### Finding the biaxial strain in the (0001) plane that gives Nb3CoS6 (P6_322) its desired in-plane stress

At which biaxial strain in the (0001) plane does the in-plane stress of Nb3CoS6 (P6_322) reach -4.7 GPa, within 0.8 GPa? Calculations with PBEsol in VASP are used to answer this question. Calculations are available only at the following settings: -3, -1.5, +1.5 and +3 %.

The first run, at +3 %, gives 7.2 GPa. It is well established that more stretching needs more tensile stress. As the current result was too high, the setting -1.5 % was the sensible next choice, and it returned -4.2 GPa. The value is acceptably close to -4.7 GPa, and no further runs are required.